# Finding the pressure for a set density in Zn2Al3InO8 (R-3m)

This entry finds the pressure at which the density of Zn2Al3InO8 (R-3m) reaches 5.453 g/cm³, within 0.020 g/cm³. Calculations with PBEsol in GPAW supply each value. Only the settings 0, 4, 8 and 12 GPa are available for this search.

Starting at 0 GPa, the calculation gives 5.233 g/cm³. The value so far is too low. Since pressure raises the density, the search moves to 8 GPa, which gives 5.449 g/cm³. The value falls within the tolerance of the target, which ends the search.